Among 14 crystals that contain lead, we look for a maximum zone-centre phonon frequency without LO shift of 148.03 cm⁻¹, within 30.00 cm⁻¹, by computing one candidate at a time with PBEsol in GPAW.

The table below gives the volume per atom of every candidate from earlier calculations.

| candidate | structure | volume per atom (Å³) |
|---|---|---|
| MgPb2SeS2 | I4/mmm | 24.028 |
| ZrSnPb2O6 | P4mm | 13.971 |
| Ni3Pb2O2 | R-3m | 15.555 |
| Cs2SnPbI6 | P4/m | 46.296 |
| PbSnS2 | P4/nmm | 24.531 |
| SnPbSe2 | P4/nmm | 27.157 |
| BaHf2PbO6 | Pmm2 | 14.376 |
| NbAlPb2O6 | Fm-3m | 11.968 |
| ZnPbSeS | P4/mmm | 22.310 |
| PbSnS2 | R-3m | 24.556 |
| CsPbBr3 | cubic perovskite | 40.303 |
| Li3GaPbTe4 | P-43m | 30.471 |
| ZnPb | WC type | 23.612 |
| HgPb2Te2S | P3m1 | 37.865 |

The choice of candidates follows a trend seen in earlier results for crystals that contain lead. In these, a larger volume per atom usually comes with a lower maximum zone-centre phonon frequency without LO shift. The first candidate is PbSnS2 (P4/nmm), whose maximum zone-centre phonon frequency without LO shift comes out at 207.43 cm⁻¹. Since the result is too high, the next candidate has a larger volume per atom. PbSnS2 (R-3m) (24.556 Å³) gives 227.52 cm⁻¹. The rule of thumb fails for PbSnS2 (R-3m), whose result lies further from the target. The volume per atom alone thus does not determine the result, and we continue. A larger volume per atom should lower the result, so we calculate SnPbSe2, with 27.157 Å³, and find 130.80 cm⁻¹. This makes it the crystal sought, and the search stops here.